# A target mean nearest-neighbour distance for Ga2SeS (single layer) and the share of Se replaced by Te that yields it

This search concerns Ga2SeS (single layer). We want its mean nearest-neighbour distance to come to 2.4264 Å, within 0.0030 Å, by choosing the share of Se replaced by Te. Each setting is calculated with r2SCAN in VASP. Settings in between cannot be run. The allowed settings are 0, 25, 50, 75 and 100 %.

A first run at 0 % gives 2.3712 Å. The first run sits at one end of the available settings. Its value is too low. Settings on one side remain to be tried. Next comes 25 %, with a result of 2.3861 Å. The last two runs give a linear estimate of about 93 %. The nearest available setting is 100 %. There we get 2.4273 Å. The result agrees with 2.4264 Å within the tolerance. The search ends after three runs.